**Locating the strain along [0001] under uniaxial stress that sets the volume per atom of NbN (NiAs type)**

We searched for the strain along [0001] under uniaxial stress at which the volume per atom of NbN (NiAs type) equals 11.02 Å³ to within 0.01 Å³. All runs used r2SCAN as implemented in VASP 6.6.1. No setting other than -1, 0, +1 and +2 % is accessible to the calculations.

We started at +2 % and obtained 11.04 Å³. So far the result is too high. It is known that stretching a crystal usually gives it more volume. The search therefore moves to +1 %. There the value is 10.97 Å³. The search ends without a suitable setting. The neighbouring settings +1 % and +2 % bracket the target of 11.02 Å³. Both results lie outside the tolerance. The nearer result is 11.04 Å³, obtained at +2 %. Linear interpolation places the target at about +1.7 %.